### Finding the pressure that gives HfSe2 (P4_2/nmc) a chosen density

At what pressure does the density of HfSe2 (P4_2/nmc) reach 7.839 g/cm³, within 0.010 g/cm³? We answer this with calculations using PBE in CP2K 2026.2. Only the following settings are available for runs: 0, 0.5, 1, 1.5 and 2 GPa.

The first run, at 0 GPa, gives 7.787 g/cm³. Here pressure raises the density. With the value so far too low, that places the next run at 1 GPa, and the result there is 7.884 g/cm³. The linear estimate from the last two runs is about 0.54 GPa. The nearest setting we can use is 0.5 GPa, and it yields 7.837 g/cm³. Since this is within the tolerance, the search is finished after three runs.